This workflow looks for the pressure that brings the mean nearest-neighbour distance of TiSnPb2O6 (P4/mmm) to 2.112 Å, with a tolerance of 0.003 Å. The calculations use PET-MAD-S 1.6 in UPET 0.3.1. Calculations are possible at 0, 5, 10 and 15 GPa. Settings in between these values are not covered.

The starting point is 5 GPa, and the result there is 2.118 Å. So far the value is too high. It is known that pressure usually brings the atoms closer together, and this points to 10 GPa as the next setting. The run there returns 2.102 Å. At this point the search stops with no match. The results for 5 GPa and 10 GPa enclose the target of 2.112 Å, but both lie outside the tolerance, and no setting exists between them. The closest result belongs to 5 GPa, which gives 2.118 Å. A straight line through the two results meets the target at about 6.9 GPa.